The task is to find the pressure at which ZnS (zinc blende) has a Poisson's ratio of 0.305, within 0.004. For this, calculations are made with PBEsol in VASP. Calculations can be run only at the following settings: 0, 2.5, 5, 7.5 and 10 GPa.

At 2.5 GPa, the first run gives 0.330. This value is too high. From a single run it cannot be told in which direction to go, so a second run is made at 7.5 GPa. It gives 0.365. A linear estimate from the last two runs puts the target at about −1.1 GPa. Since the nearest setting that can be used is 0 GPa, the next run is made there. It gives 0.307. The required accuracy has been reached, and the search is finished with three runs.